This search looks for a crystal with a maximum zone-centre phonon frequency without LO shift of 211.64 cm⁻¹, within 7.00 cm⁻¹, among 12 crystals with the Heusler structure. Each candidate in turn gets a SevenNet-0 calculation in SevenNet 0.13.0. Earlier calculations give the bulk modulus of each candidate, as listed below.

```
candidate	bulk modulus (GPa)
Mg2CdCu	62
ZnFeCo2	162
TaWMo2	253
NbWMo2	257
MgFeCo2	167
Al2CoRh	189
TaW2Mo	268
Mn2FeIr	196
Co2CuSn	177
AlFeCo2	185
TaNbW2	253
VCr2Sn	183
```

For crystals with the Heusler structure, earlier results indicate that the bulk modulus and the maximum zone-centre phonon frequency without LO shift mostly move in opposite directions. The search therefore picks candidates by their bulk modulus. The search begins with TaW2Mo. Its maximum zone-centre phonon frequency without LO shift comes out at 130.32 cm⁻¹. This is too low, so the next candidate has a lower bulk modulus: Mn2FeIr, at 196 GPa. It gives 206.49 cm⁻¹. The calculation for Mn2FeIr returns 206.49 cm⁻¹, close enough to 211.64 cm⁻¹. The search takes two runs.